The question is simple to state: what thickness of a film with (001) faces gives Mg2ZnSi2 (P2/c) a mean nearest-neighbour distance of 2.5846 Å, to within 0.0010 Å? Calculations with r2SCAN in the unnamed code provide the answer. For this question, I am limited to 6.7, 10, 13.3 and 16.7 Å.

I start with a run at 16.7 Å and obtain 2.5595 Å. Since I began at an extreme setting and the value was too low, every remaining candidate lies on one side of it. I therefore move to 13.3 Å and obtain 2.5643 Å.

Going in the same direction, I try 10 Å next, since the last step did not go far enough. It gives 2.5663 Å. The direction was right and the step too small. At 6.7 Å, further on, the value is 2.5841 Å. The result is close enough to the target, so I end the search after four runs.